I searched for the strain along [111] under uniaxial stress that gives CdS (zinc blende) a volume per atom of 26.20 Å³, accepting a deviation of 0.02 Å³. All runs used PBE with VASP. Runs are possible at -1, 0, +1 and +2 % and at no other settings.

At 0 %, the calculation gives 26.09 Å³. Because stretching a crystal usually gives it more volume, and the current value is too low, the appropriate next step is +1 %. The run there gives 26.20 Å³. The result is within the tolerance, which ends the search after two runs.